**Determination of the pressure that gave HfTiO4 (Pmn2_1) the wanted band gap**

At which pressure does the band gap of HfTiO4 (Pmn2_1) come to 2.089 eV, within 0.020 eV? optB88-vdW calculations in CP2K 2026.2 were used to find out. Structural relaxation had been done separately, with PBE. Only the settings 0, 5, 10 and 20 GPa were available for runs.

The search started at 10 GPa, which gave 2.145 eV. The result exceeded the target, and a single run did not show which way to go. A second run at 20 GPa gave 2.447 eV. That step was in the wrong direction. A run at 0 GPa on the opposite side followed and returned 2.027 eV. A linear estimate from the last two results put the target at about 3.0 GPa. The run was made at 5 GPa, the closest setting, and gave 2.085 eV. The result met the target of 2.089 eV within the tolerance, so no further runs were made.

A complete log of the runs, in order of execution, follows.

```
pressure (GPa)  band gap (eV)
10                      2.145
20                      2.447
0                       2.027
5                       2.085
```